For LuCrFeO4 (R3m), the strain along [0001] under uniaxial stress giving a volume per atom of 12.345 Å³ within 0.009 Å³ is sought through PBE calculations in VASP 6.6.1. Within this study, simulations are restricted to 0, +1.2, +2.4 and +3.6 %.

We start at 0 % and obtain 12.279 Å³. Because stretching a crystal usually gives it more volume, a result that is too low points to +2.4 % as the next setting. This run gives 12.407 Å³. Next comes +1.2 %, the setting closest to the linear estimate of about +1.2 %. It gives 12.342 Å³. The result agrees with the target of 12.345 Å³ within the tolerance, and the search is complete.